At which biaxial strain in the (0001) plane does Ga2SeS (P3m1) have a minimum direct gap of 1.5 eV, to within 0.1 eV? Calculations with PBE+D3(BJ) in VASP are used to answer this. We can run the calculations at -4.5, -3, -1.5 and 0 %, and at no other settings.

The search begins at 0 %, which gives 1.2 eV. Too low at the extreme setting means the remaining settings are all on one side. The next run uses -3 % and returns 1.9 eV.

Following a linear estimate from the last two results, the target lies near -1.3 %, so the next run is at -1.5 %. It gives 1.5 eV. This lies within the tolerance, so the search ends here.